Which of 13 crystals of space group R3m has a mean nearest-neighbour distance of 2.485 Å, within 0.020 Å? The mean nearest-neighbour distance is determined for one candidate at a time with the unnamed code using r2SCAN. The following table records the mean atomic mass, already known for every candidate.

| candidate | mean atomic mass (u) |
|---|---|
| Si2Ge2Sn | 64 |
| ZnBiAsSe | 107 |
| Al3B2AsP4 | 30 |
| NbRuCN | 55 |
| Ga3B2Sb5 | 84 |
| Si3Ge4Sn | 62 |
| In4SbAsP2 | 90 |
| In5As3P2 | 86 |
| Mg2Hg2SeS3 | 78 |
| Y2ScGaN4 | 44 |
| Al2GaIn2P5 | 51 |
| In4SbAs2P | 95 |
| Sc2Al2SnC2 | 41 |

Among crystals of space group R3m, earlier results indicate that a higher mean atomic mass mostly goes together with a larger mean nearest-neighbour distance, which served as a guide in selecting the next candidate.

The first calculation, for NbRuCN, returns 2.072 Å. Too low a result leads next to ZnBiAsSe, whose mean atomic mass of 107 u is higher, and the calculation gives 2.549 Å. Joining the last two results by a straight line suggests a mean atomic mass near 100 u. The nearest remaining candidate is In4SbAs2P, with 95 u, for which the result is 2.638 Å. That In4SbAs2P moves the result away from the target shows the limits of the rule of thumb, since the mean atomic mass is not all that counts. Because the last value is too high, Mg2Hg2SeS3 is chosen next for its lower mean atomic mass of 78 u, yielding 2.495 Å. As this result meets the target within the tolerance, this crystal is the one being looked for, and the search was complete after four runs.